### Finding a crystal of the right volume per atom among crystals of space group Cmmm

We search 11 crystals of space group Cmmm for a volume per atom of 16.915 Å³, within 0.200 Å³, calculating one candidate at a time with CHGNet 0.3.0 in the chgnet package. The following list gives the known mean atomic mass for all candidates.

```
candidate  mean atomic mass (u)
TiSiO4                     23.3
CoPdF4                     40.2
BiSbO4                     65.8
CrCuF4                     31.9
SrCu2O3                    43.8
AgW                       145.9
TiRuO4                     35.5
Sc3AlN4                    27.2
NbGaSe2O2                  58.8
AgIr                      150.0
W2SnO8                     55.9
```

Among crystals of space group Cmmm, a higher mean atomic mass has mostly gone together with a larger volume per atom in earlier results. This trend, which we apply only within crystals of space group Cmmm, guides our choice.

BiSbO4 is calculated first, and its volume per atom is 14.696 Å³. The result is too low, so we pick AgW, which has a higher mean atomic mass of 145.9 u. Its calculation gives 16.911 Å³. The search is thus finished after two runs, since this crystal is the one we set out to find.